Using r2SCAN in the unnamed code, we search for the biaxial strain in the (010) plane at which the density of Ti2W3 (Fmmm) equals 13.764 g/cm³, give or take 0.020 g/cm³. Since calculations could be done at -2.25, -1.5, -0.75 and 0 % only, the question must be answered among these values.

At 0 %, the starting point, the result is 13.449 g/cm³. With the value too low, the relevant fact is that stretching a crystal usually lowers its density. Accordingly the next run uses −0.75 %, giving 13.560 g/cm³.

Fitting a straight line to the last two runs puts the target at about −2.13 %. We take −2.25 %, as close as we can get, and find 13.768 g/cm³. That is close enough to 13.764 g/cm³, and the search stops after three runs.